We looked for the strain along [11-20] under uniaxial stress at which the density of GaInN2 (P3m1) comes to 6.385 g/cm³, give or take 0.004 g/cm³. All runs were done with SevenNet-l3i5 in SevenNet 0.13.0. Keep in mind that results exist only at -3, -2, -1 and 0 %.

A first calculation at 0 % comes out at 6.357 g/cm³.

So far the result is too low. We know that stretching a crystal usually lowers its density, so the search moves to -1 %. That run gives 6.385 g/cm³.

That result is within the tolerance, which ends the search.